# How the pressure can bring NbN (NiAs type) to a wanted basal-plane phonon-limited resistivity at 300 K

This part of the report searches for the pressure that gives NbN (NiAs type) a basal-plane phonon-limited resistivity at 300 K of 14.9 μΩ cm, within 0.1 μΩ cm, based on calculations with PBEsol in the unnamed code. Only the settings 0, 4, 8 and 12 GPa were available for the runs.

The first run, at 12 GPa, gives 13.5 μΩ cm.

A value below the target was obtained in the first run, which used a setting at one end of the range. The search is therefore continued on the one remaining side, with 4 GPa. The result is 15.0 μΩ cm.

This value is sufficiently close to the target, and so no further runs were needed.

Interpolation between the runs places exactly 14.9 μΩ cm at roughly 4.53 GPa.